### Control of minimum direct gap in BeO (wurtzite) by shear strain between [0001] and [11-20]

This study identifies, by calculation, the shear strain between [0001] and [11-20] required for the minimum direct gap of BeO (wurtzite) to equal 7.447 eV within 0.004 eV. All runs use TPSS as implemented in VASP 6.6.1. Runs are available exclusively at 0, +1.12, +2.25 and +3.38 %, and no intermediate settings were examined.

A first run is performed at +2.25 % and gives 7.404 eV. With the result too low and only one point available, the trend cannot be inferred, so we also calculate at +3.38 %, obtaining 7.366 eV. The last two runs, joined by a straight line, indicate a setting of about +1.0 %. The nearest available choice is +1.12 %, returning 7.439 eV. Moving further in the same direction, to 0 %, is required, as the last step did not go far enough. The result is 7.460 eV. The search terminates without success. The settings 0 % and +1.12 %, which are neighbours in the available range, bracket 7.447 eV without either meeting the tolerance. Of these, +1.12 % comes closest, with 7.439 eV, and linear interpolation suggests approximately +0.7 %.